Finding the pressure that gives NiCu7 (Cmmm) the wanted mean nearest-neighbour distance

This memo describes a search for the pressure at which NiCu7 (Cmmm) has a mean nearest-neighbour distance of 2.468 Å, within 0.003 Å. Each run is a calculation with PBE in SIESTA. Calculations can be run only at the following settings: 0, 4, 8, 12 and 16 GPa.

We start at 0 GPa, which gives 2.540 Å. So far the result is too high. It is known that pressure usually brings the atoms closer together, and this points to 4 GPa as the next setting. That run gives 2.519 Å. A linear estimate from the last two runs puts the target at about 13.7 GPa. We run the nearest available setting, 12 GPa, and get 2.483 Å. From the last two runs, a linear estimate places the target near 15.3 GPa. The run at 16 GPa, the nearest available setting, gives 2.470 Å. That is within the accepted range of the target, so the search finishes here.

A complete record of the runs, kept in the order in which they were made, is given below.

```
pressure (GPa)	mean nearest-neighbour distance (Å)
0	2.540
4	2.519
12	2.483
16	2.470
```